Goal: a mean nearest-neighbour distance of 1.8340 Å for LaDyNi2C4 (Amm2), within 0.0005 Å, by tuning the biaxial strain in the (001) plane. Calculations: PBEsol in the unnamed plane-wave code. The settings open to me are -1.2, 0, +1.2 and +2.4 %, and nothing else.

The first run, at +1.2 %, gives 1.8400 Å. So far the result is too high. I know that stretching a crystal usually moves its atoms apart, so the next setting to try was -1.2 %. It gave 1.8337 Å. This is within tolerance, so the search ends after two runs. For exactly 1.8340 Å, interpolation between runs gives a setting of about -1.09 %.